For ZrHf2Te3Se3 (P3m1) I look for the biaxial strain in the (0001) plane at which the in-plane stress comes to 0.53 GPa, within 0.10 GPa, using PBE+D3(BJ) calculations in the unnamed code. The runs I have available cover -1, -0.5, +0.5 and +1 % and nothing in between.

At -0.5 % I obtain -0.50 GPa.

The value so far is too low. Since more stretching needs more tensile stress, I move to +0.5 %, which gives 0.53 GPa. This is close enough to the target of 0.53 GPa, and the search ends after two runs.